**Finding the right biaxial strain in the (10-10) plane for a target volume per atom in BN (wurtzite)**

My question here is simple: what biaxial strain in the (10-10) plane brings the volume per atom of BN (wurtzite) to 5.867 Å³, give or take 0.020 Å³? To find out, I ran PET-OMat-S calculations in UPET. The settings available to me were limited to -2, -1, 0, +1 and +2 %.

At 0 %, the result is 5.964 Å³. So far the value was too high. It is well established that stretching a crystal usually gives it more volume, so the next setting to try was -2 %, and it gave 5.751 Å³. A straight line through the last two runs reaches the target at about -0.9 %. The nearest setting available is -1 %, and it gives 5.856 Å³. This is within the tolerance, so the search is over.

I have gathered all of these runs in the table that follows, listed in the order I ran them.

| strain (%) | volume per atom (Å³) |
|---|---|
| 0 | 5.964 |
| -2 | 5.751 |
| -1 | 5.856 |